One candidate at a time, MACE-MPA-0 calculations in MACE give the density of 13 crystals of three elements, until one reaches 6.56 g/cm³ within 0.40 g/cm³.

The table below gives the known mean atomic mass for every candidate.

```
candidate         mean atomic mass (u)
GaB6P7 (R3m)                     25.10
Li3PO4 (Pmn2_1)                  14.47
NiPtGe (Amm2)                   108.80
CrAuTe2 (P-3m1)                 126.04
BaCd2As2 (P-3m1)                102.40
V2Si3C5 (P3m1)                   24.62
Fe2PdRu (P4/mmm)                 79.80
Al3AsP2 (Imm2)                   36.30
TiTaAl4 (Imma)                   56.12
MgHfO3 (C2/m)                    50.16
Zr4WC5 (R-3m)                    60.88
Os2B3C (Pmn2_1)                  70.82
Zn8TeS7 (P3m1)                   54.69
```

In crystals of three elements, the density is mostly higher when the mean atomic mass is higher, as earlier results show. The search uses this trend to pick candidates.

The first run, for Zr4WC5, yields a density of 8.05 g/cm³. To lower the result, the search moves to a lower mean atomic mass, choosing MgHfO3 (50.16 u). Its result is 6.49 g/cm³. This crystal is the one that was looked for, and the search ends after two runs.